This section identifies a crystal among 8 films that contain sulfur whose ionisation energy equals 5.99 eV within 0.09 eV. Each candidate is calculated in turn with PBE in CP2K. The geometries stem from an earlier relaxation at the LDA level. We list the band gap of all candidates, taken from earlier calculations, in the table below.

| candidate | crystal structure | film | band gap (eV) |
|---|---|---|---|
| AgGaS2(110) | I-42d | 4.0 Å | 2.6 |
| K2PtS2(010) | Immm | 10.3 Å | 0.2 |
| IrSbS(110) | Pmn2_1 | 12.1 Å | 0.4 |
| Zn5Se2S3(11-20) | R3m | 7.6 Å | 2.5 |
| Zr2TeSO2(100) | P2_1 | 5.8 Å | 1.0 |
| BaS(110) | rock salt | 8.9 Å | 2.2 |
| Mg2SeS(11-20) | R3m | 18.2 Å | 2.8 |
| Pt3Se4S2(010) | Cm | 3.7 Å | 0.2 |

The choice follows a trend from earlier results: among films that contain sulfur, a larger band gap mostly comes with a higher ionisation energy.

Our first calculation, for BaS(110), gives 3.76 eV. To bring the value up, we move to Mg2SeS(11-20), which has a larger band gap (2.8 eV). Its result is 6.42 eV. From a straight line through the two most recent results, the target corresponds to a band gap of about 2.7 eV. The closest remaining crystal is AgGaS2(110) (2.6 eV), with a result of 6.20 eV. A linear estimate from the last two results places the target near a band gap of 2.4 eV. The nearest remaining candidate, Zn5Se2S3(11-20) with 2.5 eV, yields 5.88 eV. After four runs, we close the search without a suitable crystal. To meet the target of 5.99 eV, the crystal needs a band gap between 2.5 eV and 2.6 eV according to the data and the search rule. No remaining candidate falls in this interval, and Zn5Se2S3(11-20) comes closest at 5.88 eV.